This study addressed the biaxial strain in the (001) plane required for an in-plane stress of 5.7 GPa in HfTi6N7 (I4/mmm), within 1.0 GPa. The in-plane stress was calculated with PET-OMat-S using UPET 0.3.1. Only the settings -2, -1, +1 and +2 % were available for the calculations.

The starting point was +2 %, with a result of 10.5 GPa. The next step followed from the fact that more stretching needs more tensile stress. Given that the value so far was too high, +1 % was evaluated and produced 5.6 GPa. This value fell within the tolerance, so the search was concluded after two runs.